The aim is to find, among 16 crystals of space group P-3m1, a crystal whose Young's modulus is 259.28 GPa to within 10.00 GPa. Each candidate is calculated in turn with PET-OMAD-S using UPET 0.3.1. Earlier calculations already give the mean nearest-neighbour distance for every candidate, as listed here:

| candidate | mean nearest-neighbour distance (Å) |
|---|---|
| Zn2PbN2 | 2.200 |
| Mg3Bi2 | 2.958 |
| WMoC2 | 2.193 |
| Al2CdPt | 2.560 |
| ZrHfTiN3 | 2.191 |
| Ba2SrHg3 | 3.452 |
| WMo2O9 | 1.897 |
| Zr3CN2 | 2.278 |
| SrGa2H2 | 1.867 |
| Ti3Mo3C2O4 | 2.159 |
| Y2O3 | 2.257 |
| Sc2AlNi3 | 2.580 |
| SrAl2Si2 | 2.643 |
| SrSi2Sn2 | 2.804 |
| AgPtBi2 | 2.822 |
| Li13Ge5 | 2.585 |

Since earlier results for crystals of space group P-3m1 show that a larger mean nearest-neighbour distance mostly comes with a lower Young's modulus, that relation is used to decide which candidate to try. First up is Al2CdPt, with a result of 58.08 GPa. That is too low, so the next candidate should have a mean nearest-neighbour distance that is smaller: Ti3Mo3C2O4, with 2.159 Å. It gives 265.80 GPa. This is the crystal we were looking for, so the search stops here.